Density of MoP (WC type) as a function of biaxial strain in the (0001) plane

Which biaxial strain in the (0001) plane gives MoP (WC type) a density of 7.189 g/cm³, within 0.020 g/cm³? Runs with PET-MAD-S 1.6 in UPET 0.3.1 settle it. The search is limited to 0, +1.2, +2.4 and +3.6 %, as runs at other settings are not possible.

A run at 0 % yields 7.307 g/cm³.

+1.2 % comes next, because stretching a crystal usually lowers its density and the value so far is too high. It gives 7.184 g/cm³.

Close enough to the target. Search finished after two runs.